We look for a crystal among 11 crystals that contain rhodium with a minimum direct gap of 2.181 eV. A result within 0.090 eV counts. Each candidate is calculated on its own with HSE06@PBE in GPAW. The structures used here come from an earlier relaxation with PBEsol. The mean atomic mass of each candidate is already known. It is listed below.

```
candidate           mean atomic mass (u)
MgRh2O4 (spinel)                      42
RhAgO2 (R-3m)                         61
Rb2LiRhF6 (P-3m1)                     39
NaRhO2 (R-3m)                         39
KRhO2 (R-3m)                          44
ZnCdRh4O8 (F-43m)                     51
MgZnRh4O8 (F-43m)                     45
NaTl2RhF6 (Fm-3m)                     65
K2NaRhF6 (Fm-3m)                      32
Cs4AuRhC4 (P-3m1)                     88
Rb2LiRhBr6 (P-3m1)                    76
```

The choice was guided by earlier results for crystals that contain rhodium. In that group, those with a higher mean atomic mass mostly have a smaller minimum direct gap. The first candidate is ZnCdRh4O8. Its minimum direct gap comes out as 2.395 eV. The result is above the target. The next candidate should have a higher mean atomic mass. We choose RhAgO2, at 61 u. It gives 2.174 eV. This result is within the tolerance, so the search is over. This is the crystal we wanted.